**The mean nearest-neighbour distance of crystals of space group F-43m that contain oxygen compared with a target value**

We look for a crystal with a mean nearest-neighbour distance of 1.4078 Å, allowing 0.0200 Å, among 10 crystals of space group F-43m that contain oxygen. One candidate at a time is calculated with LAK in VASP.

For all candidates the mean atomic mass is known beforehand. The table below gives it.

```
candidate   mean atomic mass (u)
HfSiO4                      45.1
BaNaRePbO6                  65.0
ZrSiO4                      30.6
TiSiO4                      23.3
LiLaHfTiO6                  46.8
SiCO4                       17.3
SrTaSbO6                    54.0
Mg4SiSnO8                   26.6
BaSrHfPbO6                  70.7
SrLiZrNbO6                  37.5
```

Within crystals of space group F-43m that contain oxygen, the mean nearest-neighbour distance has mostly been larger where the mean atomic mass is higher, according to earlier results. This rule, limited to crystals of space group F-43m that contain oxygen, steers the choice of candidates. We begin with ZrSiO4. Its mean nearest-neighbour distance comes out as 1.6756 Å. Since the result lies above the target, we turn to a crystal with a lower mean atomic mass. This is TiSiO4, at 23.3 u, and it gives 1.6491 Å. The value is too high. A lower mean atomic mass should help, so SiCO4 (17.3 u) is next. Its result is 1.4033 Å. This crystal is the one that was looked for, so the search ends here.